We want the pressure at which the lattice parameter b of Si2GeO6 (C222) reaches 8.817 Å, within 0.030 Å. PET-MAD-S 1.6 calculations in UPET answer this. We restrict the search to the settings we can compute, which are 0, 3, 6 and 12 GPa.

We begin with 0 GPa. This gives 9.041 Å. Our current result is too high. Because pressure usually shortens the lattice parameters, we choose 3 GPa next. That run gives 8.929 Å.

The linear estimate from the last two runs is about 6.0 GPa. The nearest setting we can use is 6 GPa. The result is 8.805 Å. This meets the target of 8.817 Å. The search ends.